The task is to find the pressure at which the density of H2C11OF4 (P-1) reaches 1.90 g/cm³, within 0.02 g/cm³. Each run is an HSE06+D3(BJ) calculation in the unnamed plane-wave code. Only the settings 0, 2, 4 and 6 GPa are supported for runs.

Starting at 2 GPa, the run returns 2.14 g/cm³.

0 GPa is chosen next because the value is too high and pressure raises the density. The calculation returns 1.90 g/cm³. This is within the tolerance of the target, and the search ends after two runs.